## Selecting among crystals that contain phosphorus by band gap

Which of 8 crystals that contain phosphorus has a band gap of 0.18 eV, within 0.02 eV? The band gap is calculated with WC in Elk, one candidate at a time. The structures used here come from an earlier relaxation with PBEsol.

The following table gives the known mean atomic mass for every candidate.

```
candidate  structure  mean atomic mass (u)
KMgP          P4/nmm                  31.5
In2SbP          R-3m                  95.6
NbP          WC type                  61.9
InBSbP          P3m1                  69.6
B2PN            P3m1                  16.7
Na3P        P6_3/mmc                  25.0
AlBSbP          P3m1                  47.6
GaBSbP          P3m1                  58.3
```

Among crystals that contain phosphorus, a higher mean atomic mass mostly goes with a smaller band gap, as earlier results show. The search uses this to pick candidates.

For the first candidate, GaBSbP, the result is 0.56 eV. This is too high, so the next candidate has a higher mean atomic mass: InBSbP, at 69.6 u. It gives 0.17 eV. That meets the tolerance. The search ends here after two runs.